### Search among crystals that contain copper for a specified value of the minimum direct gap

The task is to identify which of 13 crystals that contain copper has a minimum direct gap of 3.654 eV within 0.100 eV. Candidates are calculated one after another with HSE06, using the unnamed plane-wave code. Structural relaxation was carried out with r2SCAN before the calculations reported here. The following table gives the known mean atomic mass of each candidate.

\begin{tabular}{lr}
\hline
candidate & mean atomic mass (u) \\
\hline
CuPbAsO4 (P-1) & 58.5 \\
Y2InCu3O6 (C2/m) & 48.3 \\
Cu2GeTeS2 (Imm2) & 65.2 \\
CuSiAsS (R3m) & 49.7 \\
MgCu2SnSe4 (I-42m) & 73.2 \\
CuScO2 (P6\_3/mmc) & 35.1 \\
CuAgHgSnSe4 (I-4) & 100.8 \\
Na2Cu4S3 (C2/m) & 44.0 \\
Ga2CuPSe2 (I-4m2) & 65.3 \\
LiGa2CuTe4 (I-42m) & 90.0 \\
In2CuAuS4 (I-4) & 77.3 \\
ScGaCu2O4 (P-3m1) & 38.2 \\
YCuO2 (P6\_3/mmc) & 46.1 \\
\hline
\end{tabular}

The choice of the next candidate was guided by earlier results for crystals that contain copper, according to which the minimum direct gap mostly falls as the mean atomic mass rises.

Starting with LiGa2CuTe4, a value of 1.034 eV is obtained.

A crystal with a lower mean atomic mass is required because the result lies below the target. Y2InCu3O6, with a mean atomic mass of 48.3 u, is calculated next and gives 3.228 eV.

A straight line through the last two results places the target at a mean atomic mass of about 40.2 u. Of the remaining candidates, ScGaCu2O4 (38.2 u) comes closest and gives 3.657 eV.

The search ends with ScGaCu2O4, for which 3.657 eV is obtained, meeting the target of 3.654 eV.